**Finding the biaxial strain in the (001) plane that gives InCuGeSe4 (I-4) a desired density**

For InCuGeSe4 (I-4), we searched for the biaxial strain in the (001) plane that brings the density to 5.19 g/cm³, allowing a deviation of 0.01 g/cm³, using r2SCAN as implemented in GPAW. Runs are available at -2, -1, 0, +1 and +2 % and at no other settings.

The first run, at 0 %, gives 5.23 g/cm³. The value so far is too high. Since stretching a crystal usually lowers its density, the next run moved to +2 %, which gave 5.15 g/cm³. The linear estimate based on the last two runs is about +1.0 %. Running at +1 %, the nearest setting on offer, gives 5.19 g/cm³. The result falls within the tolerance, so this setting is the one we keep.

The table below lists all of the runs described above, in the order in which they were carried out.

| strain (%) | density (g/cm³) |
|---|---|
| 0 | 5.23 |
| 2 | 5.15 |
| 1 | 5.19 |